Among 13 crystals of two elements, the search looks for one whose effective hole mass comes to 0.207 mₑ, give or take 0.040 mₑ, calculating candidates one by one with PBE+D3(BJ) in CP2K 2026.2.

For every candidate, the minimum direct gap is known from previous calculations, as the following table shows.

| candidate | structure | minimum direct gap (eV) |
|---|---|---|
| K2Te3 | Pnma | 0.737 |
| Na3Sb | P6_3/mmc | 0.388 |
| Al2O3 | R-3 | 5.855 |
| SrCl2 | fluorite | 5.552 |
| SrH2 | fluorite | 2.933 |
| Na2Te | antifluorite | 2.156 |
| Bi2O3 | P-3m1 | 1.466 |
| InP | R-3m | 0.578 |
| CdSe | wurtzite | 0.594 |
| As2O3 | P-3m1 | 1.675 |
| In2S3 | Cc | 1.447 |
| GeS2 | P3_221 | 1.834 |
| NaBr | rock salt | 4.151 |

Earlier results for crystals of two elements offer a useful guide: among them, a larger minimum direct gap mostly goes with a larger effective hole mass. That pattern shapes the choice of which candidate to try.

The first candidate is In2S3, and its effective hole mass comes out at 0.529 mₑ.

The value lies above the target. A smaller minimum direct gap is needed, and Na3Sb, with 0.388 eV, gives 0.158 mₑ.

A linear estimate places the target at a minimum direct gap of around 0.528 eV, so the next candidate is InP, whose minimum direct gap is 0.578 eV. It gives 0.126 mₑ.

With InP, the value went the wrong way, which shows that the minimum direct gap is not the only thing that matters. Even so, the search carries on. Since the value is below the target, the search moves to a crystal with a larger minimum direct gap, namely K2Te3 (0.737 eV), which gives 1.262 mₑ.

That is too high, so the next candidate should have a smaller minimum direct gap: CdSe, with 0.594 eV. It gives 0.182 mₑ.

That falls inside the tolerance, so this is the crystal the search set out to find.